**Screening crystals of space group P-3m1 that contain arsenic for a target density**

We search 12 crystals of space group P-3m1 that contain arsenic for a density of 7.770 g/cm³, allowing 0.200 g/cm³. The candidates are calculated one after another with PET-OMat-S, using UPET.

The mean atomic mass of every candidate is already known and is listed below.

```
candidate   mean atomic mass (u)
SrMg2As2                   57.21
BaMg2As2                   67.16
VCrAs2                     63.20
CaBe2As2                   41.59
KEuNi2As2                  76.38
VFeAs2                     64.16
Na3AsP2H18                  9.33
KEuAu2As2                 122.47
EuCd2As2                  105.32
CaMg2As2                   47.71
CoAuAs2                   101.44
Nb2BiAsS4                  74.74
```

For crystals of space group P-3m1 that contain arsenic, earlier results show that mean atomic mass and density mostly rise together: a higher mean atomic mass usually means a higher density. The choice follows from this. For the first candidate, EuCd2As2, the calculation gives 6.826 g/cm³. This is too low, so the next candidate should have a higher mean atomic mass: KEuAu2As2, with 122.47 u. It gives 7.757 g/cm³. No further crystals need to be checked, since this one is within the tolerance of the target.